PET-OMat-S calculations in UPET, done one candidate at a time, are used to find which of 12 sulfur-doped crystals has a change in volume per atom within 0.20 % of -2.15 %.

The following table collects the distance to the site's neighbours of the candidates, as obtained in earlier calculations.

```
candidate,crystal structure,defect,mean distance to neighbours (Å)
In4As3P,R3m,"S-doped, cell of 32 atoms",2.709
YSb,rock salt,"S-doped, cell of 32 atoms",3.006
Ga2In3N5,R3m,"S-doped, cell of 30 atoms",2.495
CdCuAgSnSe4,I-4,"S-doped, cell of 40 atoms",2.486
GaIn3BiAs3,Amm2,"S-doped, cell of 32 atoms",2.733
NaBr,rock salt,"S-doped, cell of 32 atoms",2.822
CdP2,I4_122,"S-doped, cell of 24 atoms",2.176
In5AsP4,R3m,"S-doped, cell of 30 atoms",2.693
Cs2Rb2PCl,R-3m,"S-doped, cell of 24 atoms",3.568
KNa3I4,Pm-3m,"S-doped, cell of 32 atoms",2.801
ScAlN2,R-3m,"S-doped, cell of 28 atoms",2.388
Ba3TiTa2O9,P-3m1,"S-doped, cell of 45 atoms",2.360
```

Earlier results for sulfur-doped crystals show that those with a larger distance to the site's neighbours mostly have a smaller change in volume per atom, and we use this to guide the choice.

The first candidate is S-doped YSb, and its change in volume per atom comes out as -1.67 %. This is too high, so we move to a crystal with a larger distance to the site's neighbours: S-doped Cs2Rb2PCl, with 3.568 Å. It gives -2.25 %. With this result inside the tolerance, the search stops here, after two runs.